For BN (wurtzite), the task is to find the share of N replaced by P at which the mean nearest-neighbour distance equals 1.5681 Å to within 0.0200 Å. The runs below are GFN1-xTB calculations done in tblite 0.8.0. Keep in mind that the settings are fixed in advance. Only 0, 37.5, 50, 75 and 100 % can be used.

We start at 75 %. This gives 1.7545 Å. That is too high. To find out which way to move, a second run at 100 % is needed. It gives 1.9789 Å. A straight line through the last two runs reaches the target at about 54 %. The nearest available setting is 50 %, which gives 1.7074 Å. If we draw a straight line through the last two results, it meets the target at roughly 24 %. We use the closest setting, 37.5 %, and obtain 1.6731 Å. Since the last step fell short of the target, we go on to 0 %. The result is 1.5645 Å. That is close enough to 1.5681 Å, and no further runs are needed.